### Finding the pressure that gives CdSnPbSe3 (I4mm) a wanted lattice parameter c

At which pressure does the lattice parameter c of CdSnPbSe3 (I4mm) reach 17.83 Å, within 0.04 Å? To answer this, calculations with PET-MAD-S 1.6 in UPET are run at several settings. Runs can be made at 0, 2, 4 and 8 GPa, but not at values in between or beyond these.

At 8 GPa, the initial run gives a value of 17.11 Å. The result up to this point is too low. It is known that pressure usually shortens the lattice parameters, so the setting has to be shifted accordingly, and with 2 GPa the calculation gives 17.59 Å. From the last two points, a straight line hits the target at about -1.0 GPa. Running at 0 GPa, as close as the settings allow, yields 17.82 Å. The result is close enough to the target value of 17.83 Å to fall within the tolerance, and the search is complete after three runs.